The task is to find, among 15 crystals that contain indium, a crystal whose mean nearest-neighbour distance is 2.626 Å to within 0.040 Å. Each candidate is calculated separately using SIESTA 5.4.2 with LDA. Here is the mean atomic mass of every candidate, known in advance.

| candidate | structure | mean atomic mass (u) |
|---|---|---|
| InAuSn | Cm | 144 |
| LiInSn | half-Heusler | 80 |
| Ga4In2As5P | Cm | 76 |
| InCuI4 | P-3m1 | 114 |
| In3SbAs2 | I-4m2 | 103 |
| InB2N3 | Fmm2 | 30 |
| InCdSbS | R3m | 95 |
| Mn6InSnC2 | P4/mmm | 59 |
| GaInAg2Te4 | I-4 | 114 |
| Hf2InC | P6_3/mmc | 121 |
| Ga4In4As3P5 | P1 | 70 |
| InTlSb2 | P4/mmm | 141 |
| Al4In4Se5S3 | Pm | 66 |
| AlIn2N3 | Imm2 | 50 |
| InBSb2 | P3m1 | 92 |

I used a trend from earlier results for crystals that contain indium. Those with a higher mean atomic mass mostly also have a larger mean nearest-neighbour distance.

The first candidate is In3SbAs2, with a mean nearest-neighbour distance of 2.668 Å. Since the result is too high, I moved to InCdSbS, whose mean atomic mass is lower at 95 u. The result is 2.599 Å. This crystal meets the target of 2.626 Å, and I stopped the search here.